This search uses HSE06 in VASP 6.6.1 to find out at which strain along [110] under uniaxial stress the mean nearest-neighbour distance of Cu2ZnSnS4 (I-4) comes to 2.3316 Å, within 0.0006 Å. The available settings are limited to -3.6, -2.4, -1.2 and 0 %.

Run one is at 0 % and comes out at 2.3432 Å. -1.2 % comes next, because the value is too high and stretching a crystal usually moves its atoms apart. This run gives 2.3387 Å.

By a linear estimate from the last two points, the target sits at about -3.1 %. The run at -3.6 %, the closest available, gives 2.3313 Å. That is within tolerance of the target, so the search stops here after three runs.